# The shear modulus of crystals that contain carbon: locating a chosen value

To find which of 13 crystals that contain carbon reaches a shear modulus of 83.5 GPa within 5.0 GPa, calculations with PET-OMat-S in UPET are made candidate by candidate. Listed below is the formation energy of each candidate, taken from earlier calculations.

```
candidate           formation energy (eV/atom)
Ti2Fe4GeC (R-3m)                        0.0296
Mn4BC (P4/mcc)                         -0.1756
TaNb2C3 (C2/c)                         -0.5643
TaSi2Ge2C (Imm2)                        0.2899
ZrNbC2 (P-3m1)                         -0.7268
TiWCN (P3)                             -0.5558
Ru4SiC3 (R3)                            0.4102
Ge2Sn5C3 (Imm2)                         0.6143
Zn2Ga2C3 (R3m)                          0.7992
ZrV2C (Cmcm)                           -0.3318
ScNbC2 (R-3m)                          -0.6238
Nb2W3C2N3 (Pm)                         -0.5676
TiIn3C3 (P6_3/mmc)                      0.7489
```

Among crystals that contain carbon, a higher formation energy has mostly gone with a lower shear modulus in earlier results, and this guides the search.

The search starts with TaNb2C3, which gives 163.3 GPa. Next, because the value is too high, comes Ti2Fe4GeC, whose formation energy of 0.0296 eV/atom is higher. Its result is 65.7 GPa. A straight line through the last two results puts the target at a formation energy of about -0.0787 eV/atom. Of those left, Mn4BC comes nearest (-0.1756 eV/atom), and it gives 101.2 GPa. Taken together, the results so far and the rule guiding the search place the sought crystal at a formation energy between -0.1756 eV/atom and 0.0296 eV/atom. None of the candidates not yet computed falls in that range, so the search closes after three runs without a match. The nearest value came from Mn4BC, at 101.2 GPa.